# Finding the strain along [001] under uniaxial stress that gives SnS2 (Fd-3m) its target mean nearest-neighbour distance

The question for SnS2 (Fd-3m) is at which strain along [001] under uniaxial stress its mean nearest-neighbour distance reaches 2.553 Å, within 0.002 Å. We answer it with PBEsol calculations in the unnamed plane-wave code. The choice is restricted to the settings we can actually run, which are -3.6, -2.4, -1.2 and 0 %.

We start at 0 % and get 2.573 Å.

So far the result is too high. We know that stretching a crystal usually moves its atoms apart, so that points to −2.4 % as the next setting. It gives 2.552 Å.

Close enough to the target of 2.553 Å, so we are done after two runs.

Exactly 2.553 Å would fall at about −2.29 %, going by interpolation between the runs.